Runs with r2SCAN in GPAW determine at which share of Ge replaced by Sn the formation energy of Ge3N4 (P6_3/m) equals -0.15 eV/atom, within 0.02 eV/atom. The search is limited to the settings 0, 33.3, 66.7, 83.3 and 100 %.

Starting at 83.3 %, the calculation gives 0.17 eV/atom. This is too high, and one run does not show which way to move, so the second run goes to 66.7 %. It gives 0.12 eV/atom.

Since the last step did not go far enough, the next run lies beyond it, at 33.3 %, and gives 0.00 eV/atom. We keep the direction and extend the step to 0 %. The result is -0.14 eV/atom. The target of -0.15 eV/atom is met within the tolerance, so no further run is needed.